A search among crystals that contain arsenic for a wanted value of effective electron mass

Among 12 crystals that contain arsenic, I looked for one with an effective electron mass of 1.13 mₑ (within 0.03 mₑ), calculating candidates one by one with rev-vdW-DF2 in VASP 6.6.1.

The band gap of each candidate is known from earlier calculations and is listed below.

| candidate | band gap (eV) |
|---|---|
| SiAs2TeO8 (Pm) | 1.6 |
| As2O3 (Fd-3m) | 4.0 |
| GaBAsN (Amm2) | 1.5 |
| SbAs3Se6 (Pmc2_1) | 0.4 |
| SbAsS2I2 (P2_1/m) | 1.3 |
| As2Se3 (C2/m) | 0.5 |
| GaBAsP (R3m) | 0.7 |
| AlB3As2N2 (Pmm2) | 0.3 |
| AlInAsCl (R3m) | 1.2 |
| AsS (P2_1/c) | 1.3 |
| B4AsN3 (P-6m2) | 0.3 |
| Ga2B2AsN3 (P-6m2) | 0.7 |

For crystals that contain arsenic, previous results indicate that the band gap and the effective electron mass tend to rise together: where the band gap is larger, the effective electron mass is mostly larger as well. This informs the order of candidates.

For the first candidate, AlB3As2N2, the effective electron mass comes out as 0.48 mₑ.

Too low, so SiAs2TeO8 was next, as its band gap of 1.6 eV is larger. The result was 0.85 mₑ.

That is too low, so the next candidate should have a larger band gap: As2O3, at 4.0 eV. It gave 1.13 mₑ.

With this result, the crystal sought has been found, after three runs.